Using the unnamed code with PBE+D3(BJ), we searched for the biaxial strain in the (0001) plane that brought the mean nearest-neighbour distance of ReMo3Se3S5 (P3m1) to 2.4332 Å, within a tolerance of 0.0007 Å. Only the settings -1.6, -0.8, 0, +0.8 and +1.6 % were available for the calculations.

At 0 %, the initial run resulted in 2.4402 Å.

The result was too high, so the next setting was taken on the side indicated by the relation that stretching a crystal usually moves its atoms apart. −1.6 % was then calculated, giving 2.4336 Å. With this value within the tolerance, the search ended.